This section searches for the pressure at which KSi2BO6 (P2_12_12_1) has a density of 2.868 g/cm³, within 0.009 g/cm³. The runs use r2SCAN in the unnamed code. No values are stored for settings other than 0, 1.5, 3 and 4.5 GPa.

At 0 GPa, the starting run gives 2.742 g/cm³. The value so far is too low. Since pressure raises the density, the next run uses 1.5 GPa, which gives 2.807 g/cm³.

Drawing a straight line through the last two results puts the target near 2.9 GPa. The closest setting on offer, 3 GPa, gives 2.866 g/cm³. This is within the tolerance, so the search ends here.

All runs from the description above are collected here in the order of execution.

| pressure (GPa) | density (g/cm³) |
|---|---|
| 0 | 2.742 |
| 1.5 | 2.807 |
| 3 | 2.866 |